### Exercise: finding a target band gap among crystals of space group I4/mmm

We search 10 crystals of space group I4/mmm for a band gap of 5.1 eV, with a tolerance of 0.1 eV, calculating one candidate at a time with HSE06@PBE in GPAW 26.7.0. Before these calculations, all structures were relaxed using PBEsol. The table below lists the mean atomic mass of each candidate, which is already known.

| candidate | mean atomic mass (u) |
|---|---|
| Ba3TeO2 | 95 |
| KAgO | 54 |
| CsAgO | 86 |
| Y2SeO2 | 58 |
| Ba4Zr2SnPbO12 | 62 |
| RbAgO | 70 |
| Sr2ZrO4 | 47 |
| Cs2Pb2Br5Cl | 112 |
| NaAgO | 49 |
| SrCa2F6 | 31 |

To guide the choice, we rely on earlier results for crystals of space group I4/mmm: where the mean atomic mass is higher, the band gap is mostly smaller.

Our first candidate, Cs2Pb2Br5Cl, gives 2.0 eV.

To bring the value up, we pick a crystal with a lower mean atomic mass: RbAgO, at 70 u. This gives 3.0 eV.

Since the value is too low, we try Sr2ZrO4, whose mean atomic mass is lower at 47 u. The result is 5.1 eV.

This is the crystal we were looking for, so the search stops here.